Picking a crystal by volume per atom from among crystals of space group P-3m1 that contain germanium

The question here is which of 12 crystals of space group P-3m1 that contain germanium has a volume per atom of 17.22 Å³, within 0.60 Å³. We calculate the volume per atom one candidate at a time with PBE in the unnamed plane-wave code.

For every candidate we already know the mean atomic mass, listed below.

```
candidate  mean atomic mass (u)
GeSe5                     77.91
Ga2Ge2O3                  47.53
Ge2Cl                     60.24
Ge                        72.63
GeSb4Te4                 118.90
Cs2Ge                    112.82
IrSi4Ge2                  64.26
Ge2Sb3                   102.11
Ti4Ge                     52.82
Mg2Ge2N                   41.58
Si2Ge3                    54.81
Ge2Sb2Te5                114.09
```

To choose the next candidate, we lean on earlier results for crystals of space group P-3m1 that contain germanium, which show that those with a higher mean atomic mass mostly have a larger volume per atom.

1. Our first choice is Ge, and we get 23.88 Å³.
2. Too high. Ge2Cl, whose mean atomic mass is 60.24 u, is lower in mean atomic mass and gives 28.99 Å³.
3. Ge2Cl doesn't follow the rule of thumb, since its result lies further from the target. So there is more to it than the mean atomic mass. Being above the target, this points to a crystal with a lower mean atomic mass, and Mg2Ge2N, at 41.58 u, yields 16.41 Å³.
4. From the last two results, a straight line says we need a mean atomic mass of roughly 42.78 u. Among the remaining crystals, Ga2Ge2O3 is nearest with 47.53 u. Its result is 16.54 Å³.
5. With the value below the target, Ti4Ge is tried next for its higher mean atomic mass of 52.82 u. The result is 17.19 Å³.

That matches the target of 17.22 Å³, and we can stop after five runs.